Matching a wanted maximum zone-centre phonon frequency without LO shift across crystals that contain chlorine

Among 12 crystals that contain chlorine, the aim is to find a crystal with a maximum zone-centre phonon frequency without LO shift of 573 cm⁻¹, within 20 cm⁻¹. Each candidate is calculated in turn, using PET-OMat-S in UPET.

The table below lists the mean nearest-neighbour distance of each candidate, as known from earlier calculations.

```
candidate          mean nearest-neighbour distance (Å)
CuAuCl2 (P3m1)                                  2.2989
K2CdCl4 (I4/mmm)                                2.7519
Cu2SnP2Cl2 (Fmm2)                               2.3413
HfBrCl (P4/nmm)                                 2.7927
Co2NCl (P3m1)                                   1.9370
Mg3NCl3 (Pm-3m)                                 2.4647
Co4AsC2Cl (P-6m2)                               2.1115
In3BrCl2 (P-6m2)                                3.2489
K2MoBr3Cl3 (R3m)                                2.7184
Rb3BrCl2 (P-3m1)                                3.4778
CuAg2Br2Cl (P3m1)                               2.7601
Hg2BiCl (R3m)                                   2.8761
```

Earlier results for crystals that contain chlorine indicate that a larger mean nearest-neighbour distance mostly goes with a lower maximum zone-centre phonon frequency without LO shift, and the workflow uses this to choose among the candidates.

For K2CdCl4, the first crystal calculated, the maximum zone-centre phonon frequency without LO shift is 233 cm⁻¹.

Since the result lies below the target, a crystal with a smaller mean nearest-neighbour distance is taken next: Co2NCl, at 1.9370 Å, which gives 586 cm⁻¹.

With this value the crystal meets the requirement, and no further candidates need to be calculated.